Screening films that contain cadmium by surface energy

Among 9 films that contain cadmium, I want one whose surface energy is 0.349 J/m², within 0.030 J/m². I run r2SCAN in VASP, one candidate after another.

From previous calculations, the candidates have the following mean nearest-neighbour distances:

```
candidate,crystal structure,film,mean nearest-neighbour distance (Å)
CdHgSeS(11-20),R3m,4.2 Å,2.5036
MgCd3O4(010),Amm2,4.3 Å,2.0463
CdTe(10-10),wurtzite,15.8 Å,2.8026
ZnCdO2(010),Cm,8.5 Å,1.9878
Cd2P3I(001),C2/c,7.4 Å,2.4625
CdF2(111),fluorite,12.5 Å,2.3410
BaCdAsF(100),P4/nmm,4.4 Å,2.5869
CdHgS2(100),Pca2_1,7.2 Å,2.4602
Cd5Se2S3(010),Cm,8.4 Å,2.5180
```

My choice follows earlier results for films that contain cadmium, in which the surface energy is mostly lower where the mean nearest-neighbour distance is larger. Starting with CdHgS2(100): 0.280 J/m². Below target. The next choice is MgCd3O4(010), with a smaller mean nearest-neighbour distance of 2.0463 Å, giving 2.296 J/m². Too high. Moving to a larger mean nearest-neighbour distance, the next choice is CdF2(111) (2.3410 Å), which yields 0.475 J/m². I made three runs in total and found nothing. Judging by those results and the search rule, the wanted mean nearest-neighbour distance lies between 2.3410 Å and 2.4602 Å. I have no untried candidate there. The closest I got was 0.280 J/m², for CdHgS2(100).